The question is at which strain along [001] under uniaxial stress the band gap of V4Ag2O11 (C2/m) reaches 0.66 eV, within 0.01 eV. We answer it with PBE calculations in Quantum ESPRESSO. Any run has to use one of -1.5, 0, +1.5 and +3 %. Settings in between are not available.

Run one, at 0 %: 0.69 eV.

That is too high. One run does not tell us which way to go, so we try -1.5 % next and get 0.65 eV.

This is close enough to 0.66 eV, within the tolerance. The search ends after two runs.

For exactly 0.66 eV, interpolation gives a setting of about -1.12 %.